### A worked search through crystals that contain oxygen for a given minimum direct gap

Here it is shown how one of 10 crystals that contain oxygen can be found with a minimum direct gap within 0.1 eV of 2.1 eV. Each calculation is made with PBE in Quantum ESPRESSO and covers a single candidate.

The formation energy of each candidate is known from earlier calculations and is listed in the following table.

| candidate | formation energy (eV/atom) |
|---|---|
| Mg2ZnGeO4 (R3m) | -1.7801 |
| ScInCu2O4 (P-31m) | -1.7296 |
| MgZrB2O6 (R-3) | -2.8041 |
| AlBiO4 (P6_3mc) | -1.3436 |
| SrSc2HfO6 (P4/mmm) | -2.8573 |
| Ca2ScTaO6 (P4/mmm) | -3.0442 |
| Y2O3 (P2_1/m) | -3.5030 |
| Ca2SeSO6 (Pmn2_1) | -1.9882 |
| TaNbO5 (Cmmm) | -2.6466 |
| Mn2HgO4 (Fddd) | -1.2648 |

The choice of candidates can be guided by earlier results for crystals that contain oxygen. In those, the minimum direct gap was mostly smaller when the formation energy was higher. First, AlBiO4 is calculated, and a value of 0.6 eV is found. This result is too low, so a crystal with a lower formation energy is chosen next: Mg2ZnGeO4, whose formation energy is -1.7801 eV/atom. It gives 2.1 eV. With this crystal the target is reached, so no further candidates need to be calculated.